Finding the share of Ga replaced by Al that gives Ga4Te2SeS (single layer) a target film height

Aim: find the share of Ga replaced by Al at which Ga4Te2SeS (single layer) has a film height of 5.262 Å, within 0.005 Å, using SevenNet-l3i5 in SevenNet 0.13.0. Runs are possible only at 0, 37.5, 50, 75 and 100 %.

The first run, at 37.5 %, gives 5.163 Å. This is below the target. With a single run the direction is unclear, so 50 % is tried next: 5.167 Å.

Still short of the target, the search goes further to 75 %: 5.212 Å. The last step moved toward the target but fell short, so the next run is at 100 %, further on. It gives 5.261 Å. This meets the target of 5.262 Å within tolerance, and no further runs are needed.

The table lists every run from this page in the order it was made.

```
share replaced (%)  height (Å)
37.5                     5.163
50                       5.167
75                       5.212
100                      5.261
```